To find, among 9 crystals that contain indium, the one with a Young's modulus of 63.1 GPa, within 7.0 GPa, I calculated the candidates one by one using PET-OMat-S in UPET. Earlier calculations give the formation energy for every candidate, and I have collected these in the following table.

| candidate | formation energy (eV/atom) |
|---|---|
| Al2Ga2InN5 (R3m) | -0.71 |
| Sc2GaIn2N5 (C2/m) | -0.64 |
| In4CuAu (P4/mmm) | -0.14 |
| Al2In3AsP4 (R3m) | -0.35 |
| InNi2Sn (Heusler) | -0.06 |
| In5As3P2 (R3m) | -0.23 |
| InB4P5 (Cm) | -0.17 |
| In2Ni3Cu3 (Pmm2) | -0.04 |
| In4Sb3P (P-43m) | -0.11 |

For crystals that contain indium, earlier results show the formation energy and Young's modulus mostly move in opposite directions: where the formation energy is higher, the Young's modulus is mostly lower. That guided the choice. I started with In5As3P2, whose Young's modulus came out at 71.4 GPa. To bring the value down, the next candidate needed a higher formation energy, so I took InB4P5 (-0.17 eV/atom), which gave 226.9 GPa. Against expectation, the value for InB4P5 drifted away from the target, a sign that the formation energy is not all that matters. I went on searching. Since the result was above the target, I moved to InNi2Sn, with a higher formation energy of -0.06 eV/atom, and got 68.1 GPa. That matches 63.1 GPa, so this crystal is the one the search was after.